The biaxial strain in the (100) plane at which W2Mo2SeS7 (Cm) reaches a given minimum direct gap

At which biaxial strain in the (100) plane does the minimum direct gap of W2Mo2SeS7 (Cm) reach 0.75 eV, within 0.01 eV? Calculations with GFN1-xTB in tblite answer this. Only a discrete set of settings can be examined here, namely 0, +1, +2 and +3 %.

Starting at +3 %, we find 0.67 eV. A value that is too low at the very edge of the range leaves only one side to search. Of the settings on that side, +1 % comes next. It gives 0.84 eV. Drawing a straight line through the last two results, we expect the target at about +2.1 %. The closest setting we can use is +2 %. It gives 0.75 eV. That is within the tolerance, and the search stops here.